Transverse strain of BaSi2 (CdI2 type) as a function of strain along [0001] under uniaxial stress

Target: a transverse strain of 0.406 % ± 0.040 % for BaSi2 (CdI2 type), by adjusting the strain along [0001] under uniaxial stress. Calculations: r2SCAN, the unnamed code. Runs are only possible at the settings -2.4, -1.2, +1.2 and +2.4 %.

At +2.4 %, the calculation gives -0.388 %. The current result is too low, and a crystal that is stretched in one direction usually shrinks across it. The search therefore moves to -1.2 % and obtains 0.195 %. A linear estimate from the last two points puts the target near -2.5 %. We run at -2.4 %, the closest setting, and get 0.393 %. This meets the target of 0.406 % within tolerance, and the search ends after three runs in total.